**Screening crystals with the zinc-blende structure for a target minimum direct gap**

The aim is to find which of 11 crystals with the zinc-blende structure has a minimum direct gap of 4.26 eV, within 0.20 eV. The minimum direct gap is calculated with AM05 in SIESTA 5.4.2, one candidate at a time. For each candidate, the volume per atom has been computed before. The following table lists these values.

| candidate | volume per atom (Å³) |
|---|---|
| TiGe | 24.1 |
| BP | 11.8 |
| ScN | 14.3 |
| CdS | 25.3 |
| CdSe | 29.0 |
| AlN | 10.5 |
| AlSb | 29.7 |
| SiC | 10.4 |
| CdTe | 35.2 |
| BN | 5.9 |
| MgSe | 27.0 |

Previous work on crystals with the zinc-blende structure indicates that a larger volume per atom usually accompanies a smaller minimum direct gap. This relation helps decide which candidate to try next.

The first candidate is BP, and its minimum direct gap comes out as 3.31 eV. The result lies below the target, so the next choice is BN, with a smaller volume per atom of 5.9 Å³. This gives 8.82 eV. Joining the last two results with a straight line points to a volume per atom of about 10.8 Å³. Among those still untried, AlN (10.5 Å³) is nearest, and its result is 4.23 eV. This is the crystal the search was looking for, so no further candidates need to be checked.